Among 9 crystals of space group Pm, one with an effective electron mass of 0.528 mₑ is wanted, to within 0.030 mₑ. The effective electron mass is obtained for each candidate in turn with PBEsol, using SIESTA 5.4.2.

For each candidate, the band gap is already known from previous calculations and is tabulated below.

| candidate | band gap (eV) |
|---|---|
| Li4Hg2SiGeO8 | 1.5 |
| BaSrTi2O6 | 1.9 |
| MgZn2CdO4 | 0.8 |
| Li8H6BrClO6 | 4.6 |
| Ag2SeC2SN2 | 2.2 |
| Al4Ga3In3Sb10 | 0.3 |
| K2La2SiC3O12 | 3.3 |
| ZrHfTi2O8 | 2.8 |
| GaAl3N4 | 3.6 |

For crystals of space group Pm, previous results indicate that the band gap and the effective electron mass tend to rise together, a larger band gap mostly accompanying a larger effective electron mass. The next candidate is chosen with this in mind. For ZrHfTi2O8, the first candidate, the effective electron mass comes out at 1.572 mₑ. Since the result exceeds the target, MgZn2CdO4 is chosen next for its smaller band gap of 0.8 eV. Its value is 0.165 mₑ. Joining the last two results by a straight line gives a band gap of about 1.3 eV for the target. Li4Hg2SiGeO8, with 1.5 eV, is the closest of those remaining and gives 0.338 mₑ. On a straight line through the two latest results, the target corresponds to a band gap of about 2.3 eV. Among the remaining candidates Ag2SeC2SN2 is nearest, with 2.2 eV. Its value is 0.507 mₑ. The crystal sought has therefore been found, after four runs.